**Finding the thickness of a film with (001) faces that gives WMoSi4 (I4_1/amd) the wanted mean nearest-neighbour distance**

Our question is this: which thickness of a film with (001) faces brings the mean nearest-neighbour distance of WMoSi4 (I4_1/amd) to 2.529 Å, to within 0.003 Å? To find out, we run calculations with PBEsol in GPAW. The available settings are 3.9, 7.8, 11.7 and 15.6 Å, and runs can only be done at these values.

We start at 15.6 Å and get 2.561 Å. Here is what we know so far: the first run used the end of the range, and its value is too high. The remaining settings all lie on one side of it. Trying 11.7 Å next, we get 2.548 Å.

We moved in the right direction, but not far enough yet. The next run is at 7.8 Å, and it gives 2.527 Å. This result is within the tolerance, and we are done after three runs.